We determine the pressure at which the lattice parameter c of WO3 (P6/mmm) reaches 3.8496 Å to within 0.0020 Å, using MACE-MPA-0 calculations in MACE. The settings considered here are limited to 0, 1.5, 3 and 6 GPa.

An initial run at 6 GPa yields 3.8243 Å. The present value is too low. Because pressure usually shortens the lattice parameters, the appropriate next setting is 3 GPa, and this yields 3.8415 Å. The last two runs, joined by a straight line, indicate a setting of about 1.6 GPa. The nearest available choice is 1.5 GPa, returning 3.8507 Å. The target is reproduced within the tolerance, and the search terminates at this point.